At which pressure does the mean nearest-neighbour distance of La2TiRuO6 (Fm-3m) come to 2.1027 Å, within 0.0020 Å? This is answered by PET-OMat-S calculations carried out in UPET 0.3.1. Calculations can be carried out only at 0, 5, 10 and 15 GPa.

The calculation at 0 GPa yields 2.1185 Å. It is known that pressure usually brings the atoms closer together. With the current value too high, 5 GPa was therefore chosen next, and 2.1018 Å was obtained. This is within the tolerance, and the search ends. An exact 2.1027 Å would correspond to about 4.73 GPa, as interpolated between the runs.